## Finding the pressure that gives ScZnInO4 (R3m) the wanted lattice parameter a

For ScZnInO4 (R3m), we search for the pressure that gives a lattice parameter a of 3.3769 Å within 0.0020 Å, calculating each setting with PBEsol in VASP. Keep in mind that calculations are available only at 0, 2, 4 and 8 GPa, so the answer has to be one of these settings.

A first run at 0 GPa gives 3.4005 Å. So far the result is too high. Recall that pressure usually shortens the lattice parameters. Following that, we try 4 GPa next and obtain 3.3778 Å. That is close enough to the target of 3.3769 Å, and the search ends after two runs.